Which biaxial strain in the (010) plane gives W3MoSi7Ge (Pm) the density we want?

The goal is to find the biaxial strain in the (010) plane that brings the density of W3MoSi7Ge (Pm) to 9.606 g/cm³, with a tolerance of 0.020 g/cm³. Each run is a PET-OMat-S calculation in UPET. The available runs cover -3, -2, -1 and 0 %, and no other settings.

We start at 0 % and get 9.152 g/cm³. We move to -1 %, since the value so far is too low and stretching a crystal usually lowers its density. This run gives 9.303 g/cm³. Drawing a straight line through the last two results, we expect the target at about -3.0 %. We run at the closest available setting, -3 %, and get 9.616 g/cm³. That is close enough to the target of 9.606 g/cm³, and we stop after three runs.

The table gives the complete set of runs described above, from first to last.

```
strain (%)  density (g/cm³)
0                     9.152
-1                    9.303
-3                    9.616
```